Strain normal to the plane of In4TeSeS2 (P3m1) as a function of biaxial strain in the (0001) plane

Which biaxial strain in the (0001) plane brings the strain normal to the plane of In4TeSeS2 (P3m1) to -1.9 %? We accept results within 0.3 %. Each run is done with the unnamed code at the PBE+D3(BJ) level. Runs are only possible at -3, -1.5, +1.5 and +3 %.

The first run, at +3 %, gives -2.7 %. The search stands at a value that is too low. It is known that a crystal that is stretched in a plane usually gets thinner across it. Following that, the next setting is +1.5 %. It gives -1.3 %. The target of -1.9 % lies between the results for +1.5 % and +3 %. These two settings are neighbours. Neither result falls within the tolerance. The nearest is +1.5 %, at -1.3 %. A linear estimate puts the matching setting at about +2.1 %.